**Crystals of space group P-6m2: screening by elastic constant C33**

Candidates are 11 crystals of space group P-6m2. Want elastic constant C33 at 313.42 GPa, within 20.00 GPa. SevenNet-0 in SevenNet, one at a time. Earlier calculations give the volume per atom of each candidate. They are listed below.

```
candidate	volume per atom (Å³)
W2MoC3	10.5
Hf2V	19.5
TaRh6Mo	14.7
Na6BiP	27.9
Ba2AuPtAs2	27.4
Na6BiSb	30.9
TaNb5N6	10.9
Nb3MoN4	10.8
Sc2AlGaO6	11.0
YFePt4	17.8
Na6BiAs	28.9
```

Among crystals of space group P-6m2, earlier results link a larger volume per atom to a lower elastic constant C33 in most cases. The choice follows this. Run 1 is Na6BiP. Its elastic constant C33 comes out at 37.31 GPa. This is below the target, so a crystal with a smaller volume per atom is next: YFePt4, with 17.8 Å³. It gives 302.94 GPa. This is the crystal we were looking for. The search ends.